**Finding the biaxial strain in the (001) plane at which ZrSn2S6 (C2/m) reaches a target band gap**

Calculations with PBEsol in GPAW are used to locate the biaxial strain in the (001) plane at which ZrSn2S6 (C2/m) has a band gap of 0.55 eV, within 0.01 eV. The crystal structures used in these calculations had previously been relaxed with r2SCAN+D3(BJ). Calculations are available only at -2.25, -1.5, -0.75 and 0 %.

The search starts at 0 %, where the result is 0.49 eV.

A value that is too low at the extreme setting of the range leaves only one direction open. The search continued with −0.75 % and obtained 0.56 eV.

The value falls within the tolerance, which ends the search after two runs.